### The pressure at which NiSb (NiAs type) reaches the wanted density

You wanted to know what pressure brings the density of NiSb (NiAs type) to 9.983 g/cm³, give or take 0.040 g/cm³. I ran LDA calculations in SIESTA to find out. The set-up only allows runs at 0, 5, 10, 15 and 20 GPa, so I can't check any intermediate values.

A first calculation at 5 GPa came out at 9.340 g/cm³.

So far the value had come out too low. As pressure raises the density, the sensible next step was 15 GPa, and that run gave 9.855 g/cm³.

The last step helped but fell short, so the next run went further, to 20 GPa. The result was 10.079 g/cm³.

None of the available settings gets within the tolerance. The target of 9.983 g/cm³ sits between the results for 15 GPa and 20 GPa, adjacent settings, and the better of them is 20 GPa with 10.079 g/cm³. A linear interpolation suggests the target would be reached at about 17.9 GPa.